Finding the biaxial strain in the (100) plane that gives Si2Ge3C7 (Cm) the wanted density

At which biaxial strain in the (100) plane does the density of Si2Ge3C7 (Cm) come to 4.345 g/cm³, within 0.010 g/cm³? We answer this with PET-MAD-S 1.6 calculations in UPET. We can only run the calculation at -1.2, 0, +1.2 and +2.4 %.

We start at 0 %, which gives 4.542 g/cm³. The value so far is too high. Since stretching a crystal usually lowers its density, the next setting to try is +1.2 %, which gave 4.448 g/cm³.

From a straight line through the two latest points, the target should lie near +2.5 %. At +2.4 %, the nearest available setting, we get 4.338 g/cm³. This is close enough to the target of 4.345 g/cm³, and the search ends after three runs.